Finding a crystal with a set minimum direct gap among crystals that contain carbon

Among 12 crystals that contain carbon, we looked for a minimum direct gap of 1.08 eV to within 0.20 eV, calculating one candidate at a time with r2SCAN+rVV10 in VASP 6.6.1. Before these calculations, all structures had already been relaxed with PBE. The table below gives the known mean atomic mass of each candidate.

| candidate | structure | mean atomic mass (u) |
|---|---|---|
| TiSi3C4 | P3m1 | 22.5 |
| SrHfCO | R3m | 73.5 |
| SnC | wurtzite | 65.4 |
| SiC | wurtzite | 20.0 |
| InCuC2O6 | R-3 | 29.8 |
| BaCO3 | R3m | 39.5 |
| SnCO4 | Cc | 32.5 |
| MgCO3 | R-3c | 16.9 |
| ZnCO3 | R-3c | 25.1 |
| GeSnC14 | P-4m2 | 22.5 |
| Si3Pb2C5 | C2 | 55.9 |
| CaCO3 | R-3c | 20.0 |

For crystals that contain carbon, earlier results indicated that the minimum direct gap is mostly smaller where the mean atomic mass is higher. The choice was guided by this.

A first calculation for SiC gave 4.40 eV. This was too high, so a crystal with a higher mean atomic mass came next: Si3Pb2C5, whose mean atomic mass is 55.9 u. It gave 2.29 eV. Since the result was too high, we chose SnC, with a higher mean atomic mass (65.4 u). Its result was 1.05 eV. This was the crystal we were looking for, so the search ended after three runs.